The runs below search 11 crystals that contain molybdenum for one whose transverse speed of sound is 2.4 km/s, allowing 0.1 km/s either way. Each run covers one candidate and uses r2SCAN in VASP.

Each candidate's mean atomic mass was available from the start and is listed below.

```
candidate,mean atomic mass (u)
MoSi2 (P6_222),50.7
TaMo (Cmmm),138.4
MoO3 (P4/nmm),36.0
WMo (Cmmm),139.9
ZrMoCN (P4/mmm),53.3
MoB2 (P6_3/mmc),39.2
NbMo (CsCl type),94.4
Al10WMo (P312),45.8
TaMo3C4 (Pm-3m),64.6
TaMoN2 (P-6m2),76.2
V3Mo (Fm-3m),62.2
```

Within crystals that contain molybdenum, previous results show an opposite trend between the two properties: as the mean atomic mass increases, the transverse speed of sound mostly decreases. The next candidate is chosen with this in mind.

First, TaMoN2 is calculated. Its transverse speed of sound is 4.0 km/s. To bring the result down, the search picks a crystal with a higher mean atomic mass: TaMo (138.4 u). It gives 2.4 km/s. This crystal fits the search, and no further candidates are needed.